**A search for a given density among crystals of space group I4_1/amd**

We search 12 crystals of space group I4_1/amd for a density of 3.509 g/cm³, within 0.200 g/cm³, using PBEsol calculations in SIESTA, one candidate after another.

Below, the known mean atomic mass of each candidate is listed:

| candidate | mean atomic mass (u) |
|---|---|
| Cu2PbO2 | 73.26 |
| Sc2N | 34.64 |
| TiNbN2 | 42.20 |
| LiAlO2 | 16.48 |
| NbO2 | 41.63 |
| HfO2 | 70.16 |
| Ge | 72.63 |
| TiO2 | 26.62 |
| BiO2 | 80.33 |
| Sn | 118.71 |
| Fe2PO5 | 27.83 |
| ZrO2 | 41.07 |

In earlier results for crystals of space group I4_1/amd, crystals with a higher mean atomic mass mostly show a higher density. That is the rule used here to select candidates.

First, HfO2 is calculated, giving 8.394 g/cm³.

Too high. A lower mean atomic mass is needed, so LiAlO2 (16.48 u) is next, giving 3.473 g/cm³.

Here the search ends, since this is the crystal we wanted.